The 13 films that contain oxygen considered here are calculated one at a time with HSE03 in the unnamed code, until one gives an ionisation energy of 2.9 eV within 0.2 eV. The geometries were taken from an earlier relaxation with PBE. The table below lists the band gap for each candidate, taken from earlier calculations.

```
candidate        crystal structure                    film  band gap (eV)
CO2(001)                  P4_12_12                   9.9 Å          7.384
NaNbO3(10-11)                  R-3                  17.9 Å          5.086
SrZn2CdO4(110)                   –  9 Å, Sr at the surface          0.901
ScTaO4(010)                   C2/c                  16.2 Å          4.891
V2Tl4O7(10-10)               P-3m1                  15.8 Å          3.361
Ba2MnO3(001)                  C2/c                  19.0 Å          1.700
SrTiO3(100)                 I4/mcm                   5.6 Å          4.397
CaZn2CdO4(110)                   –  9 Å, Ca at the surface          1.400
Sr2ZrSnO6(100)              P4/mbm                   5.8 Å          3.917
TiWO5(100)                  Pmn2_1                   5.7 Å          2.894
ZnAlInO4(11-20)                R3m                   4.9 Å          2.415
MgZn3O4(11-20)                R-3m                   6.1 Å          1.740
TiNiO3(10-11)                  R-3                   8.4 Å          3.299
```

In earlier results for films that contain oxygen, those with a larger band gap have mostly shown a higher ionisation energy. The search makes use of this.

The first calculation, for V2Tl4O7(10-10), yields 6.1 eV. The value lies above the target, so SrZn2CdO4(110), whose band gap of 0.901 eV is smaller, is calculated next, giving 2.9 eV. As the value meets the target of 2.9 eV within the tolerance, the search ends with this crystal.